# Finding the biaxial strain in the (001) plane that gives Si3Ge3SnC (Pm) a chosen density

The question is which biaxial strain in the (001) plane brings the density of Si3Ge3SnC (Pm) to 4.351 g/cm³, within 0.010 g/cm³. Runs with r2SCAN in VASP 6.6.1 are used to find it. Each calculation must use one of the settings 0, +1, +2 and +3 %. Settings outside this list are not available.

The initial setting is +3 %. It gives 4.321 g/cm³. It is known that stretching a crystal usually lowers its density. With the current value too low, this fixes the side on which the next setting lies. The run at +1 % gave 4.457 g/cm³. The target falls between the values obtained at +1 % and +3 %. A run at +2 %, which lies in between, gives 4.388 g/cm³. The settings +2 % and +3 % are adjacent in the available range. The target, 4.351 g/cm³, falls between their results. Neither result is within the tolerance, so no setting meets the target. The nearest result comes from +3 % and is 4.321 g/cm³. Linear interpolation between the two places the target at about +2.6 %.